Finding the biaxial strain in the (001) plane that gives Sn (diamond) a target density

Goal: the biaxial strain in the (001) plane at which Sn (diamond) has a density of 5.23 g/cm³, within 0.01 g/cm³. Calculations with PBE in ABINIT 10.8.3. The settings are limited to 0, +1.5, +3 and +4.5 %.

First run at 0 %: 5.33 g/cm³. So far the value is too high. It is known that stretching a crystal usually lowers its density, so the next run uses +1.5 % and gives 5.25 g/cm³.

Not yet there, so further on to +3 %: 5.18 g/cm³. Between +1.5 % and +3 % the result crosses the target of 5.23 g/cm³, but both miss the tolerance, and there is no setting between them. Best result: 5.25 g/cm³, for +1.5 %. A straight line between the two reaches the target near +1.9 %.